This section seeks the biaxial strain in the (001) plane that brings the volume per atom of PaInRu2 (Heusler) to 18.08 Å³, within 0.01 Å³. The calculations are done with PBEsol in VASP. Within this work, runs are possible at -1.6, -0.8, 0, +0.8 and +1.6 % and at no other settings.

At 0 %, the first run yields 18.00 Å³. It is known that stretching a crystal usually gives it more volume. With the present value too low, the next run therefore uses +0.8 %, which yields 18.08 Å³. With this value inside the tolerance, the search is complete after two runs.